Calculations with PBEsol+D3 in GPAW were made to find at which shear strain between [100] and [010] the band gap of AlGaIn2As2P2 (Pmm2) would come to 0.788 eV, with a tolerance of 0.005 eV. Relaxation of the crystal structures had been carried out earlier, with LDA. Calculations could be performed at 0, +1.5, +3 and +4.5 %, and at these settings alone.

A first run was made at +1.5 %. It gave 0.827 eV. The value was too high. Since one run alone did not indicate the direction, a second one followed at +4.5 %, giving 0.752 eV. A straight line through the two most recent runs met the target at roughly +3.1 %. Since +3 % was the nearest available setting, it was taken next. It gave 0.790 eV. The result was therefore close enough to the target of 0.788 eV, and no further runs were made.